Our question concerns BN (wurtzite): for which biaxial strain in the (10-10) plane is its volume per atom equal to 5.792 Å³, within a tolerance of 0.020 Å³? We answer it by calculation, using VASP 6.6.1 with PBEsol. Only the settings -2, -1, 0, +1 and +2 % are available for the calculations.

We begin at 0 % and obtain 5.886 Å³. The current value is too high. From physics we expect the following: stretching a crystal usually gives it more volume. Following this, we continue with -2 % and obtain 5.678 Å³.

If we draw a straight line through the last two runs, it meets the target at roughly -0.9 %. We therefore take the nearest available setting, -1 %, and obtain 5.781 Å³. Since this value is close enough to the target of 5.792 Å³, the search is complete. It took three runs.

To close this part, the runs are shown once more in a single table, in the order in which they were done.

```
strain (%)  volume per atom (Å³)
0                          5.886
-2                         5.678
-1                         5.781
```